The task is to find, among 11 films that contain indium, a crystal whose surface energy is 1.08 J/m², allowing a deviation of 0.09 J/m². We calculate the candidates one after another with PBEsol in VASP 6.6.1. Before we begin, it is helpful to see the mean nearest-neighbour distance of each candidate. The values in the table come from earlier calculations.

| candidate | crystal structure | film | mean nearest-neighbour distance (Å) |
|---|---|---|---|
| Al3In2AsP4(11-20) | R3m | 4.0 Å | 2.354 |
| Sc2Al2InN5(100) | C2/m | 13.2 Å | 2.036 |
| Y2AlInN4(11-20) | P3m1 | 9.0 Å | 2.039 |
| YSc3In2N6(100) | C2/m | 4.9 Å | 2.180 |
| Al6In(100) | C2/m | 4.7 Å | 2.772 |
| ScInN2(100) | C2/m | 6.9 Å | 2.219 |
| InAlN2(11-20) | R3m | 8.3 Å | 1.915 |
| AlInP2(110) | I-42d | 8.0 Å | 2.388 |
| In3SbAsP(010) | Cm | 6.5 Å | 2.606 |
| In2SeS(100) | Pmn2_1 | 4.0 Å | 2.585 |
| RbInBr4(010) | P2_1/c | 10.8 Å | 2.688 |

It helps to know a trend seen in earlier results for films that contain indium: a larger mean nearest-neighbour distance usually comes with a lower surface energy. We rely on this trend when picking candidates. A first calculation is made for In2SeS(100). The result is 0.17 J/m². Since the value is too low, the next candidate should have a smaller mean nearest-neighbour distance. We take ScInN2(100) (2.219 Å) and find 1.03 J/m². This crystal meets the target within the tolerance, which concludes the search.